Using UPET with PET-OMat-S, we change the biaxial strain in the (0001) plane for FeSn (P6/mmm) until its density lies within 0.02 g/cm³ of 7.69 g/cm³. The available settings are -1.2, 0, +1.2 and +2.4 %, and no others.

A first calculation at 0 % yields 7.99 g/cm³. The value so far is too high. Since stretching a crystal usually lowers its density, the next setting is +2.4 %, which gives 7.70 g/cm³. That meets the target 7.69 g/cm³ within the tolerance. Search complete after two runs.